This search goes through 12 films that contain zinc to find one whose surface energy is 0.66 J/m², within 0.05 J/m². Candidates are run one at a time with r2SCAN in the unnamed code. For each candidate, the mean nearest-neighbour distance is already available from earlier calculations. The values are as follows.

```
candidate          crystal structure    film  mean nearest-neighbour distance (Å)
ZnCd3O4(010)                    C2/m   8.2 Å                                 2.14
ZnCdO2(110)                   P4/mmm   4.6 Å                                 2.14
ZnAl4As4Se(11-20)                R3m   4.0 Å                                 2.37
Zn2Ag(10-10)                P6_3/mmc   4.4 Å                                 2.61
MgZnTe2(110)                   I-42d  20.0 Å                                 2.67
ZnCd4Te4Se(100)                I-4m2   9.0 Å                                 2.69
K4ZnP2(11-20)                   R-3m   8.5 Å                                 2.76
ZnInAsSe(11-20)                  R3m   4.2 Å                                 2.44
SrZnO2(010)                     Pnma   6.6 Å                                 2.05
MnZn4Se5(11-20)                  R3m   8.2 Å                                 2.41
ScZnAlO4(11-20)                  R3m   4.8 Å                                 1.87
ZnCdSe2(11-20)                  P3m1  10.3 Å                                 2.47
```

To choose the next candidate, the workflow relies on earlier results for films that contain zinc: in these, a larger mean nearest-neighbour distance mostly comes with a lower surface energy.

The first candidate is MnZn4Se5(11-20), and its surface energy comes out as 0.42 J/m².

Since the value is too low, we pick ZnAl4As4Se(11-20), whose mean nearest-neighbour distance is smaller at 2.37 Å. The calculation gives 0.62 J/m².

Its result is within the tolerance, so the search stops here with this crystal as the answer.